The question addressed here is which biaxial strain in the (0001) plane brings the in-plane stress of B2PN (R3m) to 5.460 GPa, to within 1.000 GPa, and it is answered by a series of PBE calculations with VASP 6.6.1. Runs are available at -2, -1, +1 and +2 % and at no other setting.

At +2 %, the starting point of the search, the result is 9.354 GPa. As the current result is too high and more stretching needs more tensile stress, the search continues on the side this indicates, with +1 %. That run gives 4.867 GPa. This lies within the tolerance around the target of 5.460 GPa, so the search ends here after two runs. Interpolation between the results places the exact value of 5.460 GPa at about +1.13 %.